For ZnO (wurtzite), we want the share of Zn replaced by Cd that gives a lattice parameter a of 3.212 Å within 0.020 Å. Calculations with r2SCAN+rVV10 in the unnamed code settle this. We can run the calculations at 0, 33.3, 66.7 and 83.3 %, and at no other settings.

Starting at 83.3 %, we get 3.560 Å. Since the first run already used a setting at the edge of the range and gave too high a value, only one direction is left. The run with 66.7 % gives 3.508 Å. We are closer, but not there yet. Going further, to 33.3 %, gives 3.361 Å. Still short of the target, so we move on to 0 %, which gives 3.225 Å. That is within the tolerance, which ends the search after four runs.